## Setting pressure to reach a chosen mean nearest-neighbour distance in LiInO2 (I4_1/amd)

At which pressure does the mean nearest-neighbour distance of LiInO2 (I4_1/amd) reach 2.141 Å, within 0.004 Å? This is determined here through PBEsol calculations in VASP 6.6.1. The runs were restricted to 0, 5, 10 and 20 GPa, and no other settings can be evaluated.

The search begins at 0 GPa, which gives 2.174 Å. At this stage the result is too high. It is known that pressure usually brings the atoms closer together. The search therefore moves to 10 GPa, where the value is 2.142 Å. With this result inside the tolerance, the search stops.